The question is which of these 14 crystals that contain magnesium has a transverse speed of sound of 1.91 km/s, within 0.10 km/s. The transverse speed of sound is calculated with SevenNet-l3i5 in SevenNet, one candidate at a time.

Here is the volume per atom of each candidate, taken from earlier calculations:

```
candidate       structure  volume per atom (Å³)
Mg5Zn2O7             Immm                  9.81
MgZnSn2O6              R3                 11.83
Mg2GaIn3O8           R-3m                 12.67
YMg4NbO8              I-4                 14.69
MgS             rock salt                 17.86
Mg3ZnO4              Cmmm                  9.79
Mg2ZnCdS4          P4/mmm                 18.56
MgZnSiO4       I2_12_12_1                 11.74
Mg3Al2O6              R3m                 10.77
Mg4Si2GeSnO12          P1                 12.35
MgZn2CuO4            P3m1                 12.20
Mg6Si2B             P-62m                 17.97
SrMg            CsCl type                 36.79
LiMg2Au             P-3m1                 18.68
```

In earlier results for crystals that contain magnesium, the volume per atom and the transverse speed of sound mostly move in opposite directions. A larger volume per atom therefore points to a lower transverse speed of sound, and that guides the choice.

First up is Mg3ZnO4. Its transverse speed of sound comes out at 4.41 km/s.

Too high. The next candidate is SrMg, whose volume per atom is larger at 36.79 Å³, and it gives 1.98 km/s.

SrMg meets the target of 1.91 km/s with 1.98 km/s, after two runs.